### Target ionisation energy for Hf2TiS6 (single layer): a scan over biaxial strain in its plane

The aim is to find the biaxial strain in its plane at which the ionisation energy of Hf2TiS6 (single layer) reaches 5.957 eV, within 0.010 eV. Calculations with PBEsol in GPAW answer this. The set of possible settings was limited to -1.5, -0.75, 0, +0.75 and +1.5 %.

At 0 %, the calculation yields 6.099 eV. The result is above the target. With only one point, the direction is unknown. A run at +1.5 % gives 6.229 eV. A straight line through the last two runs reaches the target at about -1.64 %. The nearest available setting is -1.5 %. It gives 5.952 eV. The result is within the tolerance. No further runs are needed.

The following table repeats each run from the text above in sequence.

```
strain (%)  ionisation energy (eV)
0                            6.099
1.5                          6.229
-1.5                         5.952
```